# Mean nearest-neighbour distance across crystals that contain zinc

I used MACE-MPA-0 in MACE to find which of 11 crystals that contain zinc reaches a mean nearest-neighbour distance of 2.009 Å. The tolerance was 0.030 Å, and each run covered one candidate. This table lists the known mean atomic mass of every candidate.

| candidate | mean atomic mass (u) |
|---|---|
| HfZnO3 (R-3) | 58 |
| ZnAl2Ni (P2_1/m) | 45 |
| MgZnSi2Sb4 (I-4) | 79 |
| Zn5GeO6 (P3m1) | 41 |
| ZnCdO2 (P3m1) | 52 |
| ZnPb3Se2S2 (Cm) | 114 |
| ZrZn3 (P6_3/mmc) | 72 |
| MgZn5O6 (R3) | 37 |
| Mg2Zn2Te2SeS (P4mm) | 68 |
| MgZnPb2Sb4 (I-4) | 124 |
| ZnCd3Te2SeS (Pmm2) | 96 |

I went by a trend seen in earlier results for crystals that contain zinc. Those with a higher mean atomic mass mostly have a larger mean nearest-neighbour distance. I started with MgZnSi2Sb4, which gives 2.648 Å. Too high, so I picked Zn5GeO6, whose mean atomic mass is lower at 41 u. Its result is 2.007 Å. That settles it, after two runs in total.